Goal: a mean nearest-neighbour distance of 2.10 Å for Sc5InN6 (C2/m), within 0.01 Å, by choice of share of Sc replaced by Al. The runs are done with PBE in Quantum ESPRESSO 7.5. The choice of settings is limited to 0, 20, 60, 80 and 100 %.

Starting at 20 % gives 2.20 Å. This is too high, and one run does not show which way to go. A second run at 60 % gives 2.10 Å. This meets the target of 2.10 Å within the tolerance, and the search stops.